The target is an effective electron mass of 2.090 mₑ, with a tolerance of 0.070 mₑ. There are 14 crystals that contain scandium to choose from. Each effective electron mass comes from a PBE calculation in VASP 6.6.1. The following values of the band gap were calculated earlier. There is one per candidate.

| candidate | structure | band gap (eV) |
|---|---|---|
| Sc2Sb2Te3Se3 | Pm | 0.37 |
| YScAl2O6 | P3m1 | 2.98 |
| Sc2GaInCd2O8 | C2/m | 1.81 |
| YSc3Al4N8 | R-3m | 0.73 |
| ScTaSi2O8 | I-4m2 | 3.57 |
| Ca2ScTaO6 | Pmm2 | 2.91 |
| Sc3AlO6 | R3 | 4.31 |
| Sc4GaN5 | R-3m | 0.37 |
| Sc3AlGaN5 | R3m | 0.73 |
| Sc2GaInO6 | R32 | 3.07 |
| Sc2CdS4 | I-42d | 1.28 |
| Sc2Si2O7 | C2/m | 4.29 |
| ScTaAl2O7 | Cmmm | 1.99 |
| YScInN3 | Cmmm | 0.62 |

Candidates are chosen with one trend in mind. In earlier results for crystals that contain scandium, those with a larger band gap mostly show a larger effective electron mass.

The first candidate is Sc2Sb2Te3Se3. Its effective electron mass comes out as 0.452 mₑ. The value is too low. The next crystal, ScTaSi2O8, has a larger band gap of 3.57 eV. The result is 1.820 mₑ. A straight line through the last two results puts the target at a band gap of about 4.20 eV. Of the crystals left, Sc2Si2O7 comes nearest, with 4.29 eV. It gives 2.056 mₑ. This crystal reaches 2.090 mₑ within the tolerance. The search stops here.